The share of Ge replaced by Si needed for a chosen bulk modulus in Pt3Ge2 (Cmcm)

Target: a bulk modulus of 202 GPa for Pt3Ge2 (Cmcm), with a tolerance of 2 GPa. We vary the share of Ge replaced by Si and calculate each case with PET-OMat-S in UPET. The settings we can actually compute are 25, 50, 75 and 100 %, and no others.

The first run, at 25 %, gives 172 GPa. The first run used a setting at the end of the range. Its result was too low. Only settings on one side remain. The next run uses 50 %. It gives 177 GPa.

Good direction, not there yet. Going further to 100 % gives 203 GPa. That is within the tolerance, so the search stops here.